It was to be determined at which biaxial strain in the (001) plane the volume per atom of BaSrZr2O6 (Amm2) comes to 14.789 Å³ within 0.030 Å³. Calculations were performed with VASP at the PBEsol level. The accessible settings are restricted to -1, 0, +1 and +2 %, and no runs are possible at any other value.

A first calculation was made at 0 %, yielding 14.432 Å³. A value that is too low has been obtained up to this point. Since stretching a crystal usually gives it more volume, the setting +1 % is selected next, and the result is 14.610 Å³. The last two results, joined by a straight line, place the target at about +2.0 %. At +2 %, the nearest setting available, 14.790 Å³ was obtained. This lies within the tolerance, and the search is ended.